For TiSnS4 (I-4), the uniaxial stress depends on the strain along [001] under uniaxial stress. Runs with LDA in the unnamed plane-wave code find the strain along [001] under uniaxial stress that gives 0.8 GPa, within 0.1 GPa. Calculations can be done at -3, -1.5, +1.5 and +3 % and at no other setting.

The first run, at +1.5 %, gives 0.4 GPa. The value is too low. We know that more stretching needs more tensile stress. So we move to +3 %. The result is 0.8 GPa. The target 0.8 GPa is met within the tolerance. The search ends here.